# Search over biaxial strain in the (001) plane for a target volume per atom of Ti2N (I4_1/amd)

Goal: the biaxial strain in the (001) plane at which the volume per atom of Ti2N (I4_1/amd) reaches 12.706 Å³, within 0.030 Å³. Calculations use PBEsol in VASP 6.6.1. The available settings are -2, -1, 0, +1 and +2 %. No others can be run.

First setting 0 %. The value comes out as 12.339 Å³. Stretching a crystal usually gives it more volume. The value so far is too low. So +2 % is tried next. It gives 12.685 Å³. This is close enough. The search is complete after two runs.